We want the band gap of GeO2 (rutile) to come to 2.122 eV, give or take 0.040 eV, and we look for the thickness of a film with (100) faces that does this. Each run is a WC calculation in Quantum ESPRESSO. Keep in mind that the structures were not relaxed with the same method: the relaxation was done with PBE. The available settings are 4.5, 6.7, 8.9 and 11.2 Å, and no others can be used for a run.

The starting run at 11.2 Å comes out at 1.697 eV. The first run used a setting at one end of the range, and its value came out too low. That leaves only settings on one side, so the next run uses 6.7 Å, which gives 2.115 eV. Since this lies within the tolerance, we stop here.